Target: a band gap of 4.0 eV, within 0.1 eV, among 8 crystals that contain zinc. Each candidate is calculated separately with r2SCAN in VASP. The table lists the mean nearest-neighbour distance of each candidate, known from previous calculations.

```
candidate            mean nearest-neighbour distance (Å)
Zn2CdTe3 (C222_1)                                 2.6810
ZnSiP2 (P3m1)                                     2.2471
Mg3Zn3Cd2O8 (Cm)                                  1.9905
MgZn7O8 (Cm)                                      1.9701
Zn2Ge2As3P (C2)                                   2.3859
La2Zn6SiPb3 (P-6m2)                               2.8211
ZnSiO3 (R32)                                      1.8328
ZnRu2Ge (P4/mmm)                                  2.5763
```

Past results on crystals that contain zinc point one way. A larger mean nearest-neighbour distance usually comes with a smaller band gap, and that helps decide what to try.

I started with Zn2CdTe3, which gives a band gap of 1.5 eV.

The result is below the target, so the next candidate should have a smaller mean nearest-neighbour distance. Mg3Zn3Cd2O8 has 1.9905 Å and comes out at 1.0 eV.

With Mg3Zn3Cd2O8, the result moved off target despite its mean nearest-neighbour distance. The search goes on. Since the result is too low, the search turns to ZnSiO3, whose mean nearest-neighbour distance is smaller at 1.8328 Å. Its result is 4.0 eV.

That is the one. Finished after three runs.